This search concerns ZnS (R3m): which biaxial strain in the (11-20) plane gives a density of 3.967 g/cm³, within 0.009 g/cm³? Each run is a Stillinger-Weber calculation in LAMMPS. We can only run the calculations at -1.5, 0, +1.5 and +3 %.

The first run, at 0 %, gives 4.097 g/cm³.

The current value is too high. From physics, stretching a crystal usually lowers its density. That points us to +3 %, and the run gives 3.967 g/cm³.

That is within the tolerance, and the search ends after two runs.